Screening crystals that contain sulfur by band gap

The goal here is to find, among 10 crystals that contain sulfur, a crystal with a band gap of 1.8 eV, within 0.1 eV. Each candidate is calculated separately with vdW-DF-cx in Quantum ESPRESSO 7.5. Note the two steps: the structures were relaxed with PBEsol, and the properties were calculated afterwards with a different method.

Before the search begins, the mean atomic mass is known for every candidate. The table lists these values.

| candidate | structure | mean atomic mass (u) |
|---|---|---|
| MgTiSb2S6 | R3 | 50.81 |
| ZnCd3Se3S | Amm2 | 83.95 |
| Ge5TeSe2S2 | R-3m | 71.28 |
| Zn2CdSe2S | P3m1 | 72.20 |
| MgPbSeS | R3m | 85.63 |
| AlGaCu2S4 | I-4 | 44.00 |
| MgTiBi2S6 | R3 | 68.25 |
| Pb5TeSe2S2 | R-3m | 138.57 |
| Na3SbS4 | I-43m | 39.87 |
| GaCu2BS4 | I-4 | 41.98 |

In earlier results for crystals that contain sulfur, the mean atomic mass and the band gap mostly move in opposite directions, so a higher mean atomic mass points to a smaller band gap. This guides the choice.

First, we calculate AlGaCu2S4. The result is 1.2 eV. That is too low. Moving to a lower mean atomic mass, we take Na3SbS4, whose mean atomic mass is 39.87 u. Its result is 1.8 eV. With a result this close to 1.8 eV, this crystal is the answer, found after two runs.